Finding the strain along [100] under uniaxial stress that gives Ru2Mo (C2/m) the density we want

We run UPET 0.3.1 with PET-OMat-S on Ru2Mo (C2/m) and change the strain along [100] under uniaxial stress until the density lands on 11.342 g/cm³, within 0.007 g/cm³. The runs are limited to 0, +1, +2 and +3 %, and nothing in between.

At 0 %, our first calculation gives 11.433 g/cm³. Right now we are too high. Here the physics helps: stretching a crystal usually lowers its density. That points us to +1 %, which gives 11.384 g/cm³. Fitting a straight line to the last two results, we land at roughly +1.9 %. The closest setting is +2 %, and there we get 11.337 g/cm³. That is within the tolerance, so we stop here after three runs.